# Share of Zn replaced by Hg needed to reach a target lattice parameter a in ZnS (zinc blende)

Using MACE-MPA-0 in MACE, we determine at which share of Zn replaced by Hg the lattice parameter a of ZnS (zinc blende) comes to 5.809 Å, within 0.030 Å. The runs were limited to 0, 25, 50, 75 and 100 %, and any answer has to be chosen from among these settings.

The first run, at 50 %, gives 5.720 Å. The value falls short of the target, but from one run the direction cannot be known. A second run at 0 % gives 5.448 Å. From the last two runs, a linear estimate places the target at roughly 66 %. The next run is at 75 %, the closest available setting, and yields 5.862 Å. The target of 5.809 Å lies between the results for 50 % and 75 %, which are neighbouring settings, but neither result is within the tolerance. The closer of the two is 75 %, at 5.862 Å. A straight line between the two results reaches the target at about 66 %.